I tried to determine the biaxial strain in the (001) plane at which HfN (rock salt) reaches a Fermi velocity of 10.824 ×10⁵ m/s, allowing a deviation of 0.020 ×10⁵ m/s. All runs were done with PBEsol in Quantum ESPRESSO 7.5. Only 0, +1, +2 and +3 % could be used as settings in my runs.

The first calculation was at 0 %, and the result was 11.014 ×10⁵ m/s. Since I had started at one end of the range and the result was too high, I could only move in one direction. I chose +2 % next, and it gave 10.670 ×10⁵ m/s. Using the last two runs for a linear estimate, I expected the target at roughly +1.1 %. At +1 %, the closest setting I had, the result was 10.831 ×10⁵ m/s. Because this result is within the tolerance of the target, I did not need any further runs.